**The thickness of a film with (10-10) faces that gives Ti3Al2Mo (P-3m1) a chosen density of states near the Fermi level**

Calculations with PBEsol, run in the unnamed code, were used to find the thickness of a film with (10-10) faces that brings the density of states near the Fermi level of Ti3Al2Mo (P-3m1) to 0.955 states/eV per atom, allowing a deviation of 0.030 states/eV per atom. Calculations for this entry are available only at 3.9, 7.7, 11.6 and 15.4 Å.

The first run, at 15.4 Å, gives 0.676 states/eV per atom. The opening run sat at the end of the available range and fell short of the target. Only one direction is left to try, so 7.7 Å follows, with a result of 0.963 states/eV per atom. This meets the target of 0.955 states/eV per atom within the tolerance, and the search is complete.